Finding the thickness of a film with (110) faces that gives InAgSe2 (I-42d) a wanted ionisation energy

Question: at what thickness of a film with (110) faces is the ionisation energy of InAgSe2 (I-42d) equal to 5.583 eV, within 0.006 eV? Method: PBEsol calculations with SIESTA. The structures themselves were relaxed with r2SCAN, not with the method used for the values. The choice is limited to 6.6, 8.8, 10.9 and 13.1 Å, the only settings at which runs can be made.

The first run, at 8.8 Å, gives 5.602 eV. This is above the target, but one point does not give a direction. A second run at 6.6 Å gives 5.636 eV. That step went the wrong way, so we try 10.9 Å, on the other side. It gives 5.584 eV. The result is within the tolerance, so no more runs are needed. The search took three runs.

The following table summarises each run in the order of calculation.

| thickness (Å) | ionisation energy (eV) |
|---|---|
| 8.8 | 5.602 |
| 6.6 | 5.636 |
| 10.9 | 5.584 |